Calculations with VASP 6.6.1 at the PBEsol level are used to find the pressure at which ZnPb3S4 (R-3m) has a density of 7.758 g/cm³ ± 0.030 g/cm³. Runs exist for 0, 2, 4 and 6 GPa only. Other settings are not covered.

The first run, at 0 GPa, gives 7.367 g/cm³. The current value is too low. Since pressure raises the density, the next setting is 2 GPa, which gives 7.579 g/cm³. Fitting a straight line to the last two results puts the target near 3.7 GPa. The run at 4 GPa, the closest available setting, gives 7.774 g/cm³. The result matches 7.758 g/cm³ within the tolerance. The search ends after three runs.

Table of runs, in the order performed:

\begin{tabular}{lr}
\hline
pressure (GPa) & density (g/cm³) \\
\hline
0 & 7.367 \\
2 & 7.579 \\
4 & 7.774 \\
\hline
\end{tabular}